Which of the crystals that contain nitrogen had the wanted density

We looked among 13 crystals that contain nitrogen for one whose density came to 5.494 g/cm³, within 0.300 g/cm³, calculating one candidate after another with PET-OMat-S in UPET 0.3.1.

The known mean atomic mass of the candidates is shown in the following table.

| candidate | structure | mean atomic mass (u) |
|---|---|---|
| Ti2Nb3N5 | P-6m2 | 44.45 |
| Y2Al3Ga3N8 | Pm | 36.25 |
| Ta5VC2N4 | Cm | 86.31 |
| ZrTiN2 | R-3m | 41.78 |
| Li5MoP2N | P4/mmm | 22.96 |
| Sc6Al3GaIn2N12 | P-1 | 34.09 |
| Au4BrN | P-43m | 146.97 |
| Mg3Si2Ge2SnN8 | P1 | 31.57 |
| Ti2N | rutile | 36.58 |
| YSc2GaN4 | P1 | 38.07 |
| Sc3InN4 | I4/mmm | 38.21 |
| Ta3CN2 | Ima2 | 97.15 |
| GaN | NiAs type | 41.87 |

This rule held for crystals that contain nitrogen in earlier results: those with a higher mean atomic mass mostly had a higher density. It shaped the order of the search.

The calculation for Mg3Si2Ge2SnN8, the first candidate, gave 4.311 g/cm³. Too low, and the search moved to a higher mean atomic mass, choosing Ti2Nb3N5 (44.45 u), which gave 6.938 g/cm³. A straight line through the last two results put the target at a mean atomic mass of about 37.37 u. Of the remaining candidates, YSc2GaN4 came nearest, with 38.07 u, and it gave 5.149 g/cm³. The value was too low, pointing to a higher mean atomic mass. The next candidate, GaN with 41.87 u, gave 6.941 g/cm³. That was too high, so the next candidate had a lower mean atomic mass: Sc3InN4, with 38.21 u. It gave 5.325 g/cm³. With that result, the search had found its crystal after five runs.